At which biaxial strain in the (001) plane does the density of ZrC (rock salt) come to 6.651 g/cm³, within 0.030 g/cm³? I answered this with LDA calculations in GPAW. The settings are limited to -1.5, 0, +1.5 and +3 %, so any run has to use one of them.

My first run was at 0 %. It gave 6.903 g/cm³.

The value so far is too high. Since stretching a crystal usually lowers its density, I moved to +3 %, which gave 6.584 g/cm³.

Since the target falls between the runs at 0 % and +3 %, I chose +1.5 %, between the two. It gave 6.741 g/cm³.

This search ended without a match. +1.5 % and +3 % are next to each other among the available settings, and their results enclose 6.651 g/cm³, yet both fall outside the tolerance. I record +3 % as the closest, with 6.584 g/cm³. Interpolating linearly between them puts the target at about +2.4 %.